The question is which of 11 crystals of space group R-3 has a mean nearest-neighbour distance of 2.1837 Å, within 0.0200 Å. The mean nearest-neighbour distance is calculated with MACE-MPA-0+D3(BJ) in MACE, one candidate at a time.

For each candidate the mean atomic mass is already available:

| candidate | mean atomic mass (u) |
|---|---|
| ScGaO3 | 33 |
| MgSiO3 | 20 |
| CaPbO3 | 59 |
| Y2AlGaO6 | 37 |
| CaGeO3 | 32 |
| CaSnBi2O6 | 67 |
| MgAsSe3 | 67 |
| CaAsTe3 | 100 |
| CrSiTe3 | 93 |
| CaSnO3 | 41 |
| La2MnZnO6 | 49 |

What helps in picking candidates is that, for crystals of space group R-3, earlier results mostly pair a higher mean atomic mass with a larger mean nearest-neighbour distance.

First up is La2MnZnO6, with a mean nearest-neighbour distance of 2.0338 Å. That is too low, so the next candidate should have a higher mean atomic mass: CaSnBi2O6, with 67 u. It gives 2.1700 Å. So this crystal is the one, found after two runs.